**Required thickness of a film with (001) faces for a given minimum direct gap of SiGeN2O (P2_1)**

The question is at which thickness of a film with (001) faces the minimum direct gap of SiGeN2O (P2_1) reaches 2.79 eV, within 0.01 eV. I answer it with PBEsol calculations in VASP. Runs are available only at 4.8, 9.6, 14.4 and 19.2 Å.

A first calculation at 14.4 Å yields 3.01 eV.

This is above the target, but one run alone does not show the trend. The second run, at 19.2 Å, gives 3.03 eV.

Wrong direction. The next run is at 4.8 Å, on the other side, with 2.79 eV.

The result is within tolerance of the target, so no further runs are needed. Total: three runs.